At which biaxial strain in the (001) plane does the in-plane stress of Sr2NbRuO6 (C2/m) reach -1.50 GPa, within 0.30 GPa? This was determined by MACE-MPA-0 calculations in MACE. Results can be obtained at -1.6, -0.8, +0.8 and +1.6 %, but not at intermediate or further settings.

The search begins at -1.6 %, where the result is -3.31 GPa. The result up to this point is too low. Given that more stretching needs more tensile stress, the setting -0.8 % is taken next, and it gives -1.65 GPa. The tolerance is satisfied with this run, which concludes the search after two runs.